# Finding the thickness of a film with (100) faces that gives SiGeN2O (P2_1) a chosen minimum direct gap

The question is which thickness of a film with (100) faces brings the minimum direct gap of SiGeN2O (P2_1) to 3.05 eV, within 0.02 eV. Runs with PBEsol in GPAW 26.7.0 are used to find it. The calculations are available only at the following settings: 4.8, 9.6, 14.4 and 19.2 Å.

A first calculation is made at 19.2 Å. It yields 3.10 eV. The first run was made at an extreme setting. Its result was too high. This left only the settings on one side as candidates. The next choice was 9.6 Å, which gave 2.97 eV. The target lies between the results at 9.6 Å and 19.2 Å. The next run is therefore at 14.4 Å, between the two. It gives 3.06 eV. This value is within the tolerance. The search ends after three runs.